Search over thickness of a hydrogen-capped film with (001) faces for Ge (diamond). Target band gap: 1.40 eV ± 0.04 eV. Method PBE, program CP2K 2026.2. The grid of settings is fixed at 5.7, 7.1, 8.5 and 10 Å, so every run has to use one of these.

At 10 Å the result is 0.95 eV. Run one sat at the edge of the available settings and came out too low. With one side left to search, 7.1 Å is next. Result: 1.41 eV. The target is met within tolerance after two runs. No further runs.